# Films that contain oxygen screened for a target electron affinity

Which of 11 films that contain oxygen has an electron affinity of 4.090 eV, within 0.100 eV? We calculate the electron affinity for one candidate at a time. Each run uses PBE+rVV10L in VASP 6.6.1. The crystal structures were relaxed beforehand with PBE. Earlier calculations give the band gap of every candidate. These values are listed below.

```json
[
  {"candidate": "In2O3(0001)", "crystal structure": "R-3c", "film": "4.9 Å", "band gap (eV)": 1.11},
  {"candidate": "ZrSiO4(001)", "crystal structure": "I4_1/a", "film": "5.3 Å", "band gap (eV)": 4.04},
  {"candidate": "HfO2(100)", "crystal structure": "P4_2/nmc", "film": "3.6 Å", "band gap (eV)": 3.83},
  {"candidate": "CaMgZnO3(001)", "crystal structure": "–", "film": "9 Å, Ca at the surface", "band gap (eV)": 1.25},
  {"candidate": "Ta2O5(010)", "crystal structure": "Cmmm", "film": "19.7 Å", "band gap (eV)": 0.95},
  {"candidate": "Ge2N2O(110)", "crystal structure": "Imm2", "film": "11.8 Å", "band gap (eV)": 1.65},
  {"candidate": "LuTaO4(001)", "crystal structure": "P2/c", "film": "7.9 Å", "band gap (eV)": 3.15},
  {"candidate": "HfSnO4(001)", "crystal structure": "P2/c", "film": "10.6 Å", "band gap (eV)": 2.12},
  {"candidate": "CaLaAlO4(100)", "crystal structure": "I4mm", "film": "9.3 Å", "band gap (eV)": 2.67},
  {"candidate": "NaLaO2(110)", "crystal structure": "I4_1/amd", "film": "6.8 Å", "band gap (eV)": 1.86},
  {"candidate": "MgZnCdO3(001)", "crystal structure": "–", "film": "9 Å, Cd at the surface", "band gap (eV)": 0.17}
]
```

We know something about films that contain oxygen from earlier results. When their band gap rises, their electron affinity mostly falls. So a candidate with a larger band gap likely has a smaller electron affinity.

We start with CaMgZnO3(001). The result is 1.721 eV. This is too low. So we pick a crystal with a smaller band gap: Ta2O5(010), with 0.95 eV. It gives 4.669 eV. The last two results give a linear estimate. The target should lie at a band gap of about 1.01 eV. Among those left, In2O3(0001) is closest at 1.11 eV. It yields 4.532 eV. Look at the range of band gap that the search points to. It runs from 1.11 eV to 1.25 eV. This range follows from the results so far and from the rule that guided the search. None of the remaining candidates lies in it. Of all crystals tried in the three runs, In2O3(0001) came nearest, at 4.532 eV. So the search ends without finding the wanted crystal.